## Search over biaxial strain in the (001) plane for a target density in ScNbO4 (P2/c)

We run VASP 6.6.1 with PBEsol at several values of the biaxial strain in the (001) plane until the density of ScNbO4 (P2/c) lies within 0.01 g/cm³ of 4.79 g/cm³. Runs are possible only at -2, -1, 0, +1 and +2 %, and the search therefore stays within this set.

We start at -1 % and obtain 4.90 g/cm³. The current value is too high. Since stretching a crystal usually lowers its density, the search moves to +1 %, which gives 4.79 g/cm³. With this result inside the tolerance around the target of 4.79 g/cm³, the search concludes after two runs.